The aim is to locate the biaxial strain in the (0001) plane for which the bulk modulus of AlInP2 (P3m1) comes to 82.50 GPa within 1.00 GPa, using PBEsol in Quantum ESPRESSO. Keep in mind that the available settings are limited to -4.5, -3, -1.5 and 0 %.

Starting at 0 %, the calculation yields 75.77 GPa. The first run used the setting at the very end of the range, and its result was too low, so the search continued with the settings on the only side left, beginning with −1.5 %. It gave 82.77 GPa. That meets the target within the tolerance, so we can stop here. For exactly 82.50 GPa, the interpolation between runs points to roughly −1.44 %.